Using Quantum ESPRESSO with rev-vdW-DF2, runs for BN (P-6m2) at different values of share of B replaced by Ga are made until the band gap comes within 0.2 eV of 2.3 eV. We can run at 0, 33.3, 66.7, 83.3 and 100 %, with nothing in between.

Run 1, at 0 %, comes out at 4.3 eV. With the starting run at the edge of the range and its value too high, all remaining candidates lie on one side. Result for 66.7 %: 2.3 eV. This meets the tolerance. Search finished.